## W2MoSi6 (C222): biaxial strain in the (100) plane required for a given maximum zone-centre phonon frequency without LO shift

Calculations with PET-OMAD-S in UPET were used to find at which biaxial strain in the (100) plane the maximum zone-centre phonon frequency without LO shift of W2MoSi6 (C222) came to 386.8 cm⁻¹, within 2.0 cm⁻¹. The available settings were limited to -1.2, 0, +1.2 and +2.4 %, and no runs were made at other values.

At 0 %, the starting point, the result was 411.0 cm⁻¹.

With the result too high and no direction yet known, the next run was placed at +1.2 %. It gave 396.9 cm⁻¹.

The straight line through the two most recent results crossed the target near +2.1 %. At +2.4 %, the nearest available setting, the result was 386.3 cm⁻¹.

The result lay within the tolerance around the target of 386.8 cm⁻¹, so no further run was made.